We want to find the strain along [010] under uniaxial stress at which BaTiO3 (Amm2) has a band gap of 2.270 eV, to within 0.020 eV, using PBEsol in Quantum ESPRESSO. The settings open to us are -1.5, 0, +1.5 and +3 %, and no runs are possible in between.

At -1.5 %, the first calculation yields 2.052 eV. The first run used the setting at the very end of the range, and its result came out too low. That leaves only the settings on one side of it, so the next run used +1.5 %, which gave 2.234 eV. The value changed the right way but fell short, so we push on to +3 %, which yields 2.325 eV. No available setting gives a result within the tolerance. The target, 2.270 eV, falls between what +1.5 % and +3 % produce, and these two are neighbours in the range. Of them, +1.5 % comes closest at 2.234 eV. Interpolating linearly between the two results puts the target at roughly +2.1 %.